The biaxial strain in the (001) plane that gives CoGe2 (rutile) a chosen volume per atom

The task is to find a biaxial strain in the (001) plane for CoGe2 (rutile). At that biaxial strain in the (001) plane, the volume per atom should be 16.363 Å³, within 0.020 Å³. Calculations with HSE06 in the unnamed code answer this. The settings at which a calculation may be performed are restricted to 0, +1, +2 and +3 %.

At 0 %, the first run yields 16.243 Å³. So far the result was too low. It is known that stretching a crystal usually gives it more volume. That pointed to +1 % as the next setting. The run gave 16.370 Å³. This result is within the tolerance. In total the search used two runs. An interpolation between the runs gives a setting of about +0.94 % for exactly 16.363 Å³.